### Screening films with (0001) faces that contain germanium by work function

Which of 9 films with (0001) faces that contain germanium has a work function of 4.41 eV, within 0.01 eV? We calculate the work function with PBEsol in the unnamed code, one candidate after another.

The table below collects the mean nearest-neighbour distance of every candidate from earlier calculations.

```
candidate        crystal structure                     film  mean nearest-neighbour distance (Å)
LiFe6Ge4(0001)                R-3m                   12.7 Å                                 2.43
Cu3Ge(0001)               P6_3/mmc                   12.5 Å                                 2.55
TaSiGe(0001)                     –   9 Å, Si at the surface                                 2.58
TaGe2(0001)                      –   9 Å, Ge at the surface                                 2.61
TaAlGe(0001)                     –   9 Å, Al at the surface                                 2.64
WSiGe(0001)                 P3_212                    6.7 Å                                 2.53
TaGeAs(0001)                     –   9 Å, As at the surface                                 2.63
Fe6GeSn(0001)                    –   8 Å, Ge at the surface                                 2.48
Ge3Sn2Pb3(0001)                  –  11 Å, Ge at the surface                                 2.96
```

For films with (0001) faces that contain germanium, earlier results link a larger mean nearest-neighbour distance to a mostly smaller work function, and the search relies on this link.

The first candidate is Fe6GeSn(0001), and its work function comes out as 4.66 eV. We continue with TaAlGe(0001), whose mean nearest-neighbour distance is larger at 2.64 Å, because the last result is too high. This yields 4.26 eV. A straight line through the last two results crosses the target at a mean nearest-neighbour distance near 2.58 Å. We therefore calculate TaSiGe(0001), whose mean nearest-neighbour distance of 2.58 Å is closest, and get 4.41 eV. The value lies within the tolerance, so this is the crystal in question and no further candidates need checking.